Among 11 crystals of two elements, we look for a bulk modulus of 118.3 GPa within 6.0 GPa. Candidates are run one after another, with PBEsol in GPAW. We already have the mean nearest-neighbour distance of every candidate from earlier calculations. The table shows them.

\begin{tabular}{lrr}
\hline
candidate & structure & mean nearest-neighbour distance (Å) \\
\hline
CaAl2 & cubic Laves & 2.9726 \\
AlAs & rock salt & 2.6274 \\
Al2Au & antifluorite & 2.6034 \\
NaGe2 & CdI2 type & 2.6879 \\
GaBi & wurtzite & 2.7346 \\
MgPb3 & Cu3Au type & 3.3990 \\
InTe & CsCl type & 3.2670 \\
CsBi & P4/mmm & 3.5274 \\
AlCu3 & Cu3Au type & 2.5775 \\
Nb2V & I4/mmm & 2.7188 \\
Rh2P & antifluorite & 2.3838 \\
\hline
\end{tabular}

For crystals of two elements, those with a larger mean nearest-neighbour distance mostly have a lower bulk modulus. We use this to choose the next candidate. We calculate CsBi first and get 25.0 GPa. Too low. Next is CaAl2, whose mean nearest-neighbour distance is smaller, at 2.9726 Å. The result is 59.3 GPa. Below target. NaGe2 has a smaller mean nearest-neighbour distance, 2.6879 Å, and gives 33.8 GPa. NaGe2 does not follow the rule of thumb and lands further off. The mean nearest-neighbour distance is not the whole story. We go on. Since the result is too low, the next candidate has a smaller mean nearest-neighbour distance: AlCu3, at 2.5775 Å, giving 154.4 GPa. The linear estimate is a mean nearest-neighbour distance of about 2.6105 Å. The closest remaining candidate is Al2Au, at 2.6034 Å, which gives 114.9 GPa. That matches 118.3 GPa. The search ends after five runs.